The task is to set the biaxial strain in the (001) plane so that the strain normal to the plane of MgGa4CdO8 (F-43m) is 2.90 %, give or take 0.30 %. We use SevenNet-0 calculations in SevenNet 0.13.0. Only the following settings are possible for the runs: -2, -1, +1 and +2 %.

We start at −1 %. The result is 1.39 %. The value so far is too low. We know that a crystal that is stretched in a plane usually gets thinner across it. So the next run used −2 %. It gave 2.81 %. This result is within the tolerance. The search took two runs in total.